Selecting from films that contain titanium by net spin moment per atom

Among 8 films that contain titanium, we look for one whose net spin moment per atom equals 0.069 μB to within 0.010 μB. The net spin moment per atom is calculated with r2SCAN in the unnamed plane-wave code, one candidate after another. The starting point for these calculations was a set of structures already relaxed with PBEsol. Earlier calculations provide the density of states near the Fermi level for each of the candidates, and we collect these values in the table that follows.

| candidate | crystal structure | film | DOS within 0.2 eV of the Fermi level (states/eV per atom) |
|---|---|---|---|
| ZrTi3CrN5(110) | I4mm | 6.4 Å | 0.33 |
| Ti3Mn3Sn2(0001) | – | 8 Å, Ti at the surface | 0.80 |
| Ti3CrN4(010) | C2/m | 5.9 Å | 0.38 |
| Ti9N2O7(10-11) | – | 7 Å, N at the surface | 0.30 |
| Ti3SO5(110) | – | 10 Å, S at the surface | 0.12 |
| Ti3Cr2N5(100) | C2/m | 17.0 Å | 0.30 |
| Ti3O5(001) | Cmcm | 9.9 Å | 0.35 |
| Ti3Sn(110) | Fm-3m | 4.6 Å | 0.85 |

Our choice is guided by earlier results for films that contain titanium, in which a higher density of states near the Fermi level mostly went along with a larger net spin moment per atom.

1. Our first choice is Ti3Sn(110), for which we obtain 0.350 μB.
2. This is too high, so a crystal with a lower density of states near the Fermi level is chosen next: Ti3CrN4(010), with a density of states near the Fermi level of 0.38 states/eV per atom. It gives 0.379 μB.
3. Against the rule of thumb, the result for Ti3CrN4(010) moved away from the target, so the density of states near the Fermi level alone does not settle the matter. We proceed with the next step. Since the result is too high, Ti3SO5(110) comes next. Its density of states near the Fermi level of 0.12 states/eV per atom is lower. The calculation gives 0.020 μB.
4. As the last result is too low, we pick Ti9N2O7(10-11), whose density of states near the Fermi level of 0.30 states/eV per atom is higher, and find 0.068 μB.

With this result inside the tolerance, we have found the crystal we were looking for.